At which biaxial strain in the (0001) plane does the minimum direct gap of WSe2 (P6_3/mmc) come to 1.099 eV, within 0.020 eV? This was determined from PBE calculations in GPAW 26.7.0. The crystal structures used here had previously been relaxed with PBE+D3(BJ). Within this study, runs can be made at 0, +1.5, +3 and +4.5 % and at no other setting.

We started at +1.5 %, which gives 1.381 eV. To establish a direction after this too-high value, we calculated at 0 %, obtaining 1.555 eV. Linear estimation from the last two results places the target near +3.9 %, so we ran +4.5 %, which yields 1.103 eV. Since this result is within the tolerance, no further runs were needed. In total, the search took three runs.